The question is at which biaxial strain in the (010) plane the mean nearest-neighbour distance of AlHO2 (Cmc2_1) reaches 1.444 Å, within 0.001 Å. I answered it with PBE+D3(BJ) calculations in VASP 6.6.1. The setup allows runs at -0.8, 0, +0.8 and +1.6 % and at no other settings.

Starting at 0 % gives 1.450 Å. The value so far is too high. Since stretching a crystal usually moves its atoms apart, the next run was -0.8 %, which gave 1.444 Å. That is close enough to 1.444 Å, so no further runs are needed.